**Computational search for a given Fermi velocity in crystals with the Heusler structure that contain germanium**

From a set of 8 crystals with the Heusler structure that contain germanium, a crystal with a Fermi velocity of 6.29 ×10⁵ m/s, within 0.20 ×10⁵ m/s, is to be found by successive PBEsol calculations with GPAW.

Earlier calculations provide the volume per atom of every candidate, and these values are collected below.

| candidate | volume per atom (Å³) |
|---|---|
| Co2PtGe | 12.541 |
| Co2PdGe | 12.291 |
| AgPd2Ge | 15.080 |
| ZnNi2Ge | 11.732 |
| LiAg2Ge | 15.675 |
| BeCo2Ge | 10.095 |
| Ni2HgGe | 13.791 |
| AuPd2Ge | 15.485 |

The choice of candidates is guided by earlier results for crystals with the Heusler structure that contain germanium, in which those with a larger volume per atom mostly show a higher Fermi velocity. BeCo2Ge is calculated first and gives 2.90 ×10⁵ m/s. The result lies below the target, and the next candidate is therefore Co2PtGe, whose volume per atom is larger at 12.541 Å³. A value of 2.46 ×10⁵ m/s is obtained. For Co2PtGe, the deviation from the target increases rather than decreases, which shows that the volume per atom is not all that matters. The search proceeds. As the result is too low, AuPd2Ge is calculated next, its volume per atom of 15.485 Å³ being larger. It yields 6.36 ×10⁵ m/s. This result is within the tolerance, so this crystal was identified as the one sought.